### A wanted band gap among crystals of three elements: work so far

I have 10 crystals of three elements to choose from, and I want one with a band gap of 1.74 eV within 0.10 eV. I compute the band gap for one candidate at a time, with HSE06 in VASP 6.6.1. For the structures I used geometries previously relaxed with PBEsol. Here is the mean atomic mass of every candidate, known in advance.

| candidate | structure | mean atomic mass (u) |
|---|---|---|
| CdGeAs2 | I-42d | 84 |
| ZnAl2S4 | spinel | 35 |
| MgAuAs | P6_3mc | 99 |
| KMgSb | P4/nmm | 62 |
| Zr3GeO8 | P2/m | 40 |
| Ti2SN2 | Cmc2_1 | 31 |
| Mg3ZnS4 | R-3m | 33 |
| Ti3SiO8 | Cmmm | 25 |
| W2MoS9 | Cmmm | 63 |
| SiSnC2 | R3m | 43 |

For crystals of three elements, the band gap is mostly smaller where the mean atomic mass is higher, according to earlier results. This guided my choice.

1. The first calculation, for ZnAl2S4, gives 3.43 eV.
2. Above target, so the next candidate is W2MoS9, with a higher mean atomic mass of 63 u. It gives 0.00 eV.
3. Drawing a straight line through the two latest results suggests a mean atomic mass of roughly 49 u. The closest remaining crystal is SiSnC2, at 43 u, which yields 1.70 eV.

This is the crystal I was looking for, so the search ends after three runs.